**Screening crystals that contain lithium by elastic constant C11**

Goal: among 9 crystals that contain lithium, find one whose elastic constant C11 is 111 GPa within 7 GPa. Method: MACE-MPA-0 calculations in MACE 0.3.16, one candidate after another. From earlier calculations, the mean nearest-neighbour distance of every candidate is already known:

| candidate | structure | mean nearest-neighbour distance (Å) |
|---|---|---|
| LiFePt2 | P4/mmm | 2.64 |
| LiInAsCl | R3m | 2.57 |
| Li2VOsO6 | R3 | 1.93 |
| LiAgBrCl | P4/mmm | 2.81 |
| LiYCu4 | F-43m | 2.67 |
| Ca2LiGa | Heusler | 3.24 |
| Ca3Li3SbAsP | P-6 | 2.85 |
| LiBS2 | I-42d | 2.07 |
| Li2ZnSeO | P4/mmm | 2.18 |

To decide which candidate to try, we use what is known about crystals that contain lithium. Earlier results show that those with a larger mean nearest-neighbour distance mostly have a lower elastic constant C11.

1. First, Ca2LiGa is calculated. The result is an elastic constant C11 of 43 GPa.
2. Too low. Following the rule of thumb, we pick Ca3Li3SbAsP, with a smaller mean nearest-neighbour distance of 2.85 Å. The result is 77 GPa.
3. From the last two results, a straight line points to a mean nearest-neighbour distance near 2.46 Å. LiInAsCl is nearest among those left, with 2.57 Å, and gives 58 GPa.
4. The result for LiInAsCl moved away from the target, against the rule of thumb. So the mean nearest-neighbour distance does not decide everything. The search continues. To raise the result, we choose a smaller mean nearest-neighbour distance. The candidate Li2ZnSeO (2.18 Å) gives 112 GPa.

This result is within the tolerance, so this is the crystal being sought.